Search over pressure for a set lattice parameter a in Ga2Se3 (R-3c)

Question: which pressure brings the lattice parameter a of Ga2Se3 (R-3c) to 6.4653 Å, within 0.0020 Å? Method: PBEsol in GPAW. Only 0, 0.5, 1 and 2 GPa can be used as settings.

The search starts at 0 GPa. The result there is 6.4910 Å. The value so far is too high. It is known that pressure usually shortens the lattice parameters. The next setting is therefore 1 GPa. It gives 6.4663 Å. That is within the allowed distance from 6.4653 Å. The search is complete.